## Search over the biaxial strain in the (100) plane for a target density of ZrHf6TaN8 (Fmm2)

Calculations with MACE-MPA-0 in MACE 0.3.16 were used to establish the biaxial strain in the (100) plane at which ZrHf6TaN8 (Fmm2) attained a density of 12.89 g/cm³, with a tolerance of 0.03 g/cm³. The grid of settings comprised 0, +1, +2 and +3 % only.

At 0 %, the initial calculation yielded 13.05 g/cm³. The result was too high. It is known that stretching a crystal usually lowers its density. The search therefore moved to +1 %, and this run gave 12.88 g/cm³. With this result inside the tolerance, the search ended. Interpolation between the runs placed exactly 12.89 g/cm³ at about +0.94 %.